This part of the data set asks which of 11 films with (110) faces that contain platinum has a work function of 3.818 eV, within 0.060 eV. The work function is calculated for one candidate at a time with PBEsol in VASP 6.6.1.

Earlier calculations give the mean nearest-neighbour distance for every candidate, as shown in the following table.

| candidate | crystal structure | film | mean nearest-neighbour distance (Å) |
|---|---|---|---|
| Mg2AgPt(110) | P4/mmm | 4.4 Å | 2.7152 |
| In2Pt(110) | antifluorite | 4.5 Å | 2.7252 |
| CoPtSiGe(110) | P4mm | 9.3 Å | 2.3535 |
| MnPtSb(110) | half-Heusler | 8.7 Å | 2.5906 |
| NiPtSiGe(110) | Pmc2_1 | 9.1 Å | 2.3287 |
| CoNi2Pt3(110) | P4/mmm | 7.5 Å | 2.5395 |
| Fe2NiPt(110) | Pmmm | 6.3 Å | 2.4800 |
| LiSc2Pt(110) | Heusler | 9.2 Å | 2.7292 |
| MnFe3NiPt(110) | P4mm | 5.4 Å | 2.4756 |
| NiPt(110) | P4/mmm | 9.5 Å | 2.5640 |
| DyPtBi(110) | half-Heusler | 4.7 Å | 2.7088 |

Within films with (110) faces that contain platinum, previous results show an opposite trend between the two properties: as the mean nearest-neighbour distance increases, the work function mostly decreases. The next candidate is chosen with this in mind.

First, In2Pt(110) is calculated. Its work function is 4.344 eV.

To bring the result down, the search picks a crystal with a larger mean nearest-neighbour distance: LiSc2Pt(110) (2.7292 Å). It gives 3.783 eV.

The search stops here, since this crystal is the one that was looked for.